## Finding the share of In replaced by Ga at which InAs (zinc blende) reaches a target longitudinal speed of sound

The aim was to find the share of In replaced by Ga that brings the longitudinal speed of sound of InAs (zinc blende) to 5.1 km/s, within a tolerance of 0.1 km/s, on the basis of r2SCAN calculations carried out in GPAW. Runs can be carried out only at 0, 25, 50, 75 and 100 %, with no intermediate settings.

The search starts at 75 % with a result of 4.8 km/s. As the value falls short of the target and one run alone gives no indication of direction, we tried 50 % next and obtained 4.6 km/s. The value moved away from the target. Going in the opposite direction, to 100 %, gives 5.2 km/s. After three runs, the setting 100 % yields 5.2 km/s, which satisfies the target of 5.1 km/s. Interpolated between the runs, the setting giving precisely 5.1 km/s lies at about 93.7 %.